## Progress on finding the pressure that gives Rb2Se (antifluorite) the wanted mean nearest-neighbour distance

For Rb2Se (antifluorite) we set out to find the pressure at which its mean nearest-neighbour distance reaches 3.32 Å, within 0.01 Å, by calculation with CHGNet 0.3.0 in the chgnet package. The calculations could only be carried out at 0, 1, 2 and 4 GPa, so the answer has to be read from these settings.

At 0 GPa, the first calculation returned 3.51 Å.

Since pressure usually brings the atoms closer together, and the value found so far was too high, the search shifted to 1 GPa, where the result was 3.44 Å.

A straight line through the last two runs reaches the target at about 2.7 GPa. The nearest available setting is 2 GPa, and the run there gave 3.38 Å.

Because the last step was too short, we took the next one further in the same direction, to 4 GPa, and obtained 3.32 Å.

The result matches the target of 3.32 Å within the tolerance, and with four runs made the search was finished.